# Searching crystals of space group R-3 that contain oxygen for a target band gap

Which of 14 crystals of space group R-3 that contain oxygen has a band gap of 2.812 eV, to within 0.200 eV? We calculate the band gap one candidate at a time with G0W0@PBE in VASP. Structure relaxation had been done separately, with PBE.

The mean atomic mass is already known for every candidate and is listed below.

\begin{tabular}{lr}
\hline
candidate & mean atomic mass (u) \\
\hline
Al3GaO6 & 25 \\
WSO6 & 39 \\
Li2NbBiO6 & 41 \\
Li2TaNbO6 & 38 \\
La2AlBiO6 & 61 \\
Al2O3 & 20 \\
Sc2AlBiO6 & 42 \\
Y2AlGaO6 & 37 \\
MgSnB2O6 & 26 \\
MoSnH2O6 & 31 \\
LiNbO3 & 30 \\
Ba2LaSbO6 & 63 \\
WTeO6 & 51 \\
CaSnB2O6 & 28 \\
\hline
\end{tabular}

In earlier results for crystals of space group R-3 that contain oxygen, a higher mean atomic mass usually came with a smaller band gap. The search makes use of this.

First we calculate MgSnB2O6 and obtain 5.878 eV. Too high, so we pick a higher mean atomic mass. For WTeO6, with 51 u, we get 2.887 eV. This crystal meets the target of 2.812 eV, so the search stops after two runs.